For Sc2AlN3 (I4/mmm) we set out to find the biaxial strain in the (110) plane at which its in-plane stress reaches -11.60 GPa, within 1.00 GPa, by calculation with PBE in Quantum ESPRESSO 7.5. The calculations could only be carried out at -2.4, -1.2, +1.2 and +2.4 %, so the answer has to be read from these settings.

At +1.2 %, the first calculation returned 4.74 GPa. The value obtained so far was too high, and since more stretching needs more tensile stress, the search moved to -1.2 %, which gave -5.42 GPa. The last two runs, joined by a straight line, point to about -2.7 %. At -2.4 %, the nearest setting we could use, the calculation gave -11.82 GPa. Since this is within the tolerance, the search was complete.